# Finding the biaxial strain in the (0001) plane at which SiC (wurtzite) reaches a target minimum direct gap

In this exercise, we look for the biaxial strain in the (0001) plane at which SiC (wurtzite) has a minimum direct gap of 3.70 eV, to within 0.03 eV. The calculations use PBE in Quantum ESPRESSO. The available runs cover -2, -1, 0, +1 and +2 %, and no other settings.

The first run, at 0 %, gives 3.95 eV. That is too high. One run does not show which way to go, so the second run is at +1 %. It gives 3.82 eV.

A linear estimate based on the last two runs points to about +1.9 %. We take the nearest available setting, +2 %, which gives 3.69 eV. That meets the target of 3.70 eV within the tolerance, and the search ends.